Finding the biaxial strain in the (100) plane that gives LaLuO3 (Pnma) a set band gap

We calculate the band gap of LaLuO3 (Pnma) with LAK in VASP at several values of the biaxial strain in the (100) plane until it equals 4.934 eV within 0.007 eV. All structures had been relaxed with r2SCAN first. Runs are possible only at -3.6, -2.4, -1.2 and 0 %.

First, at 0 %, the result is 4.994 eV. Since the first run, at an end setting, already gave a value that is too high, only one side is left. Next: -1.2 %, giving 4.979 eV. Right direction, not far enough, so -3.6 % is next: 4.863 eV. A linear estimate puts the target at about -2.1 %, so -2.4 % is next and gives 4.934 eV. This matches 4.934 eV within the tolerance. The search ends after four runs.

In order, the runs were as follows.

```
strain (%)  band gap (eV)
0                   4.994
-1.2                4.979
-3.6                4.863
-2.4                4.934
```